**Band gap of Al3InO6 (R3) as a function of share of Al replaced by Ga**

We look for the share of Al replaced by Ga at which Al3InO6 (R3) has a band gap of 4.11 eV. A deviation of up to 0.09 eV is accepted. Each run is a PBE0@PBE calculation with GPAW 26.7.0. The geometries come from an earlier relaxation with PBE. Runs can be done at 0, 33.3, 66.7 and 100 % and nowhere else. Any answer has to come from one of these settings.

Starting point: 66.7 %. This gives 4.70 eV.

This is too high. One run does not show which way to go, so we try 0 % next. It gives 5.92 eV.

A straight line through the last two runs reaches the target at about 99 %. The nearest available setting is 100 %, which gives 4.13 eV.

The result falls within the tolerance. The search is done, with three runs in total.